Which of 12 films with (010) faces has an ionisation energy of 5.0 eV, within 0.1 eV? We calculate the ionisation energy one candidate at a time with PBE in VASP 6.6.1. Known values of the band gap, taken from earlier calculations, are given for all candidates in the table.

| candidate | crystal structure | film | band gap (eV) |
|---|---|---|---|
| Al3As2P(010) | Imm2 | 6.0 Å | 0.5 |
| YNbO4(010) | C2/c | 5.5 Å | 4.0 |
| Al3SbAs2(010) | Imm2 | 18.8 Å | 0.6 |
| Si5Ge(010) | Imm2 | 11.7 Å, H-capped | 1.0 |
| HfO2(010) | Pca2_1 | 10.1 Å | 3.5 |
| AlGaIn3Sb3N2(010) | Cm | 4.0 Å | 1.5 |
| Al2GaInP4(010) | Cm | 7.9 Å | 1.4 |
| AlIn2Cu3O6(010) | C2/m | 14.4 Å | 0.3 |
| Zn2SnO4(010) | Pbam | 14.6 Å | 1.2 |
| HfSn3O8(010) | Cmmm | 6.9 Å | 1.7 |
| Sc3InN4(010) | C2/m | 8.1 Å | 0.4 |
| AlGa5As6(010) | Cm | 18.3 Å | 0.8 |

For films with (010) faces, earlier results mostly pair a larger band gap with a higher ionisation energy. Candidates are picked with this in mind.

A first run on Zn2SnO4(010) yields 6.2 eV. The value lies above the target. Next is AlIn2Cu3O6(010), whose band gap of 0.3 eV is smaller, and it gives 4.2 eV. A straight line through the last two results puts the target at a band gap of about 0.7 eV. Of the candidates left, Al3SbAs2(010) comes nearest with 0.6 eV, and it gives 4.8 eV. A linear estimate based on the last two results gives a band gap of about 0.7 eV. Of the remaining crystals, AlGa5As6(010) is closest at 0.8 eV, and its result is 5.0 eV. Here the search ends, since this is the crystal that was looked for.